### Going through crystals of space group Pmm2 to hit a chosen density of states near the Fermi level

Out of 13 crystals of space group Pmm2, which one has a density of states near the Fermi level of 0.31 states/eV per atom, within 0.04 states/eV per atom? We calculate density of states near the Fermi level one candidate at a time with PBEsol in Quantum ESPRESSO.

From earlier calculations we already know the mean nearest-neighbour distance for every candidate. The table lists them.

```
candidate	mean nearest-neighbour distance (Å)
ZnPdPb2	2.7410
HfTi2MoSi4	2.5743
AlGaAsN	2.0918
Fe2Ni3Pd2Pt	2.5523
KInSeO	2.3502
NbWCN	2.1846
TiMoN2	2.1285
Zr2TiWSi4	2.5819
Ir2RuW	2.6825
MnFeNi5Ru	2.4661
HfNbW2C4	2.1884
Ni3Pd2PtRu2	2.5835
TaNbN2	2.2070
```

So to pick the next candidate, we lean on what earlier results show for crystals of space group Pmm2: those with a larger mean nearest-neighbour distance mostly have a higher density of states near the Fermi level.

1. First up is TiMoN2: 0.08 states/eV per atom.
2. Too low. Next is HfNbW2C4, whose mean nearest-neighbour distance is larger at 2.1884 Å, and it gives 0.62 states/eV per atom.
3. A linear estimate from the last two runs points to a mean nearest-neighbour distance of around 2.1540 Å. So next is NbWCN, at 2.1846 Å, and the result is 0.12 states/eV per atom.

So here's where we ended up after three runs. Going by the results and the rule we searched with, the crystal we want should have a mean nearest-neighbour distance between 2.1846 Å and 2.1884 Å. None of the candidates we haven't tried falls in that window, though. The closest we got was NbWCN, at 0.12 states/eV per atom.